# A target bulk modulus among crystals of space group P4/mmm that contain nitrogen

This search goes through 12 crystals of space group P4/mmm that contain nitrogen for a bulk modulus of 253.2 GPa, within 8.0 GPa. PET-OMAD-S calculations in UPET treat one candidate at a time.

Below is the formation energy for each candidate, as found in earlier calculations.

```
candidate	formation energy (eV/atom)
MgZr2IN3	-1.39
TiVCN	-1.13
Li2PbSbN	-0.01
CaMg2AsN	-0.91
TiNbCN	-1.18
ZrMoCN	-0.86
ZrTaCN	-1.27
Li2PbPN	-0.02
ZrHfN2	-1.96
Sc2AlInN4	-1.23
Li2PbAsN	-0.06
Sc2AlBN4	-0.83
```

Among crystals of space group P4/mmm that contain nitrogen, a higher formation energy has mostly gone with a lower bulk modulus in earlier results. The choice follows this trend.

1. First: Li2PbPN. Result: 64.1 GPa.
2. The result falls short of the target, so a crystal with a lower formation energy follows. ZrTaCN, with -1.27 eV/atom, gives 269.8 GPa.
3. The last two results, joined by a straight line, reach the target at a formation energy of about -1.17 eV/atom. Of those left, TiNbCN (-1.18 eV/atom) is closest. It gives 275.1 GPa.
4. The result of TiNbCN is further from the target, not closer. So more than the formation energy is at work. The search goes on. Since the value is too high, TiVCN is tried next for its higher formation energy of -1.13 eV/atom. It gives 271.9 GPa.
5. Too high. Next comes ZrMoCN, with a higher formation energy of -0.86 eV/atom. Result: 254.0 GPa.

This is the crystal that was looked for, so the search ends.